For ZrPCl (P3m1), the biaxial strain in the (0001) plane is sought that gives a volume per atom of 22.262 Å³, with a tolerance of 0.050 Å³. All runs use LDA in CP2K. Only the settings -1.6, -0.8, 0, +0.8 and +1.6 % are available for the calculations.

An initial run at 0 % returns 21.987 Å³. The current result is too low. It is known that stretching a crystal usually gives it more volume, so the search moves to +1.6 %, where the value is 22.518 Å³. A straight line through the last two runs reaches the target at about +0.83 %. The nearest available setting is +0.8 %, which gives 22.253 Å³. This is within the tolerance, and the search ends.